# A search among crystals that contain beryllium for a chosen minimum direct gap

In this section, 11 crystals that contain beryllium were searched for one with a minimum direct gap of 5.99 eV to within 0.20 eV. The runs were made one after another with r2SCAN in GPAW.

The formation energy of each candidate was known from earlier calculations and is listed in the following table.

| candidate | structure | formation energy (eV/atom) |
|---|---|---|
| Y2BeP2S | P-6m2 | -1.278 |
| BeCd5Se3S3 | P3m1 | -0.736 |
| BeHgSn2As4 | I-4 | -0.139 |
| Be4Te3Se | P-43m | -0.562 |
| BeSiN2 | Pna2_1 | -1.349 |
| Zn2BeS3 | P3m1 | -1.045 |
| Be2Hg2SeS3 | P3m1 | -0.550 |
| BeHgS2 | R3m | -0.598 |
| BeS | zinc blende | -1.240 |
| BeAg2SnSe4 | I-42m | -0.412 |
| Be4HgTe5 | I-4 | -0.403 |

Among crystals that contain beryllium, a higher formation energy had mostly gone with a smaller minimum direct gap in earlier results. The choice of candidates followed this trend.

The first candidate was BeHgS2, whose minimum direct gap came out at 1.23 eV.

Since the result was too low, the search moved to Y2BeP2S, a crystal with a lower formation energy of -1.278 eV/atom. Its value was 1.75 eV.

The result fell short of the target, and a candidate with a lower formation energy was chosen, BeSiN2 at -1.349 eV/atom. This gave 6.00 eV.

This crystal matched the target, and the search was complete after three runs.